Selecting among crystals of space group Pmm2 by maximum zone-centre phonon frequency without LO shift

Among 10 crystals of space group Pmm2, one with a maximum zone-centre phonon frequency without LO shift of 117 cm⁻¹, within 10 cm⁻¹, is sought. Calculations use PBEsol in the unnamed code, one candidate per run. The mean nearest-neighbour distance of each candidate is known from earlier calculations and is listed below.

| candidate | mean nearest-neighbour distance (Å) |
|---|---|
| Al3InP4 | 2.39 |
| GaSbAsN | 2.21 |
| Al3InAs4 | 2.47 |
| W2SiC | 2.28 |
| CdPbTeS | 2.94 |
| Ba2TaBiO6 | 2.12 |
| Li3Ag3Sn2 | 2.84 |
| ZrHf3O8 | 2.06 |
| Al3InN4 | 1.92 |
| Al3BAsP3 | 2.26 |

Earlier results for crystals of space group Pmm2 show that those with a larger mean nearest-neighbour distance mostly have a lower maximum zone-centre phonon frequency without LO shift. This guides the choice of the next candidate. ZrHf3O8 is calculated first and gives 688 cm⁻¹. CdPbTeS follows, chosen for its larger mean nearest-neighbour distance of 2.94 Å. Result: 123 cm⁻¹. The result lies within the tolerance, so the search stops at this crystal.